# Matching a required defect formation energy within germanium vacancies in crystals that contain tin

Goal: among 12 germanium vacancies in crystals that contain tin, find one with a defect formation energy of 2.119 eV within 0.400 eV. The defect formation energy is computed with MACE-MPA-0 in MACE for one candidate after another. Earlier calculations give the outward shift of the neighbours for each candidate, as follows.

| candidate | crystal structure | defect | mean outward shift of neighbours (Å) |
|---|---|---|---|
| Ge5Sn | P2/m | Ge vacancy (site 1 of 5), cell of 23 atoms | −0.47 |
| Ge9Sn | Cm | Ge vacancy (site 7 of 9), cell of 29 atoms | −0.50 |
| HfGe2SnO8 | I-4 | Ge vacancy (site 1 of 2), cell of 23 atoms | 0.21 |
| SiGeSn2 | P3m1 | Ge vacancy (next to 4 Si), cell of 31 atoms | −0.63 |
| SiGe3Sn2N8 | R3m | Ge vacancy, cell of 27 atoms | 0.21 |
| Si4Ge3Sn | Pmm2 | Ge vacancy (site 1 of 2), cell of 31 atoms | −0.64 |
| SiGeSn | P3m1 | Ge vacancy (next to 1 Ge and 3 Sn), cell of 35 atoms | −0.43 |
| SiGe2SnO8 | Pmmm | Ge vacancy (site 2 of 2), cell of 35 atoms | 0.08 |
| Si5Ge4Sn | Imm2 | Ge vacancy (next to 2 Ge and 2 Si), cell of 49 atoms | −0.33 |
| Si10Ge12SnPb | P1 | Ge vacancy (site 6 of 12), cell of 23 atoms | −0.46 |
| Ge7Sn | Pmn2_1 | Ge vacancy (site 6 of 7), cell of 31 atoms | −0.24 |
| Si3Ge4Sn | Amm2 | Ge vacancy (next to 4 Si), −2% biaxial strain in the (001) plane, cell of 31 atoms | −0.19 |

Earlier results for germanium vacancies in crystals that contain tin show that those with a larger outward shift of the neighbours mostly have a higher defect formation energy. I used this to guide the choice. The first calculation, for the Ge vacancy in Ge5Sn, gives a defect formation energy of 1.189 eV. The value lies below the target, which points to a larger outward shift of the neighbours. The next candidate is the Ge vacancy in SiGeSn, with −0.43 Å, and it yields 0.795 eV. This is against the rule of thumb: the Ge vacancy in SiGeSn lies further from the target than before. Other factors besides outward shift of the neighbours play a part, so I keep searching. Since the result is below the target, I picked a crystal with a larger outward shift of the neighbours: the Ge vacancy in Si5Ge4Sn, at −0.33 Å. It gives 2.158 eV. This crystal meets the criterion, so I stopped after three runs.